Target: a mean nearest-neighbour distance of 2.191 Å for Sr3CdFe2O6 (C2/m), to within 0.002 Å. Variable: share of Sr replaced by Ba. Calculations: SevenNet-l3i5, SevenNet. Calculations are available only at 0, 33.3, 66.7 and 100 %.

The first run, at 66.7 %, gives 2.224 Å. Above target, direction unknown. A second run at 33.3 % gives 2.196 Å. Since the change was in the right sense but too small, 0 % is tried next, giving 2.191 Å. This satisfies the tolerance for the target value 2.191 Å, and the search ends after three runs.